Here is how I searched 13 crystals that contain sulfur for an effective hole mass of 0.37 mₑ, within 0.04 mₑ. The runs used LDA in GPAW, one candidate at a time. Before these runs, the structures were relaxed with a different method, r2SCAN+D3(BJ).

Earlier calculations give the minimum direct gap for each candidate:

| candidate | structure | minimum direct gap (eV) |
|---|---|---|
| SO2 | Aea2 | 3.2 |
| HfS2 | CdI2 type | 1.7 |
| In3Se2S | Cm | 0.4 |
| In4TeSeS2 | Pm | 0.4 |
| ZnPS3 | C2/m | 2.3 |
| Sb4Se3S3 | Pm | 0.9 |
| Hf3SeS5 | R3 | 1.3 |
| Bi2S2ICl | Pmn2_1 | 1.8 |
| Ga3InS4 | P3m1 | 1.1 |
| W2MoSe2S4 | Cm | 1.3 |
| Sn3Se2S4 | C2/m | 1.0 |
| ZrSeS2 | Pm | 0.8 |
| MoS2 | P6_3/mmc | 1.6 |

Earlier results help here. For crystals that contain sulfur, those with a larger minimum direct gap mostly show a larger effective hole mass. So the minimum direct gap guides the search.

The first run was for HfS2. It gave an effective hole mass of 0.72 mₑ.

Too high. Next was Ga3InS4, with a smaller minimum direct gap of 1.1 eV. The result was 0.36 mₑ.

This one fits, so I stopped here.